### Biaxial strain in the (001) plane as a handle on the volume per atom of NiPt3Si4 (Pm)

We look for the biaxial strain in the (001) plane that gives NiPt3Si4 (Pm) a volume per atom of 14.194 Å³, within 0.020 Å³, using PET-MAD-S 1.6 calculations in UPET 0.3.1. The settings that can be run are -1, 0, +1 and +2 %, and nothing in between.

A first calculation at 0 % yields 14.343 Å³.

So far the result is too high, and it is known that stretching a crystal usually gives it more volume. The search therefore continues with −1 % and obtains 14.195 Å³. This result lies within the tolerance, and the search ends here.